We determine the share of Pb replaced by Sn at which PbSe (rock salt) attains a mean nearest-neighbour distance of 3.05 Å to within 0.01 Å, using PET-OMAD-S in UPET 0.3.1. The accessible settings are restricted to 0, 25, 50, 75 and 100 %.

The search begins at 100 %, with a result of 2.97 Å. The first run used a setting at one end of the available range and gave a value below the target, so only settings on one side remain. The next run, at 50 %, gives 3.01 Å. Right direction, insufficient step: we continue to 0 % and obtain 3.05 Å. This lies within the tolerance, and the search ends after three runs.